Here we search for the share of S replaced by Se at which the band gap of PtS (P4_2/m) equals 1.09 eV to within 0.01 eV, using HSE06 in VASP 6.6.1. The settings we can compute are limited to 0, 12.5, 50, 75 and 100 %.

At 12.5 %, the first run gives 1.22 eV.

This is above the target, and one point is not enough to show which way to move. A second run at 50 % gives 1.09 eV. This is close enough to the target of 1.09 eV, and the search ends after two runs.